Among 8 crystals of space group Imma, I wanted to find one with a formation energy of -1.390 eV/atom, allowing 0.090 eV/atom. Rather than calculating all of them, I computed the formation energy with SevenNet-0 in SevenNet for one candidate after another. I begin with the mean nearest-neighbour distance of the candidates, known from earlier calculations and given in the table below.

| candidate | mean nearest-neighbour distance (Å) |
|---|---|
| YAlSe3 | 2.619 |
| Nb2CN | 2.205 |
| SrPbO3 | 2.263 |
| YAlO3 | 1.978 |
| BaZrTi2O7 | 2.037 |
| HfMnCo | 2.544 |
| Cd2SnO4 | 2.146 |
| YAlS3 | 2.477 |

My choice is guided by earlier results for crystals of space group Imma, in which those with a larger mean nearest-neighbour distance mostly also show a higher formation energy. The search starts with Nb2CN. Its formation energy is -0.765 eV/atom. Too high. The next choice is therefore BaZrTi2O7, with a smaller mean nearest-neighbour distance of 2.037 Å. Its result is -3.034 eV/atom. The straight line through the previous two points meets the target at a mean nearest-neighbour distance near 2.159 Å. I chose Cd2SnO4, at 2.146 Å, as the nearest remaining candidate and found -1.362 eV/atom. I stop here, since this crystal meets the target of -1.390 eV/atom.